**Tuning the minimum direct gap of Sc2Ge2Te5 (P-3m1) by biaxial strain in the (0001) plane**

The biaxial strain in the (0001) plane at which Sc2Ge2Te5 (P-3m1) has a minimum direct gap of 0.734 eV (tolerance 0.004 eV) is determined from a series of rev-vdW-DF2 calculations with VASP 6.6.1. Calculations are available only at 0, +1, +2 and +3 %.

The first run, at 0 %, gives 0.780 eV. The value from the first run, taken at the outermost setting, was too high. This left one side of the range open, and +2 % was tried next, with the result 0.736 eV. This satisfies the tolerance for the target value 0.734 eV, and the search ends after two runs.